Matching a required volume per atom within a set of crystals of space group P2_1/m that contain sulfur

Search over 10 crystals of space group P2_1/m that contain sulfur for a volume per atom of 18.879 Å³, to within 0.300 Å³. Calculations: PBE in CP2K, one crystal at a time. Each candidate's mean atomic mass, known beforehand, is listed below.

```
candidate  mean atomic mass (u)
Fe2SeS                       56
Zn2SeS                       60
Co2SeS                       57
ZrTiS4                       45
ZrHfS4                       66
Re2SbS2                     112
TaNbS5                       62
HfTiS4                       59
Mo2SbS2                      76
NbMoS3                       57
```

In earlier results for crystals of space group P2_1/m that contain sulfur, a larger volume per atom was mostly found together with a higher mean atomic mass. This steers the choice.

The first crystal calculated is Co2SeS, giving 16.499 Å³.

The value is too low, so the next pick has a higher mean atomic mass. ZrHfS4, with 66 u, gives 20.363 Å³.

The last two results, joined by a straight line, meet the target at a mean atomic mass of about 63 u. Of the remaining crystals, TaNbS5 (62 u) is closest. It gives 30.264 Å³.

The result for TaNbS5 runs counter to the rule and away from the target, which shows the mean atomic mass is not all that matters. The search goes on. Since the last result is too high, tried HfTiS4 (a lower mean atomic mass, 59 u) and got 18.818 Å³.

This crystal meets the target of 18.879 Å³. Search ended after four runs.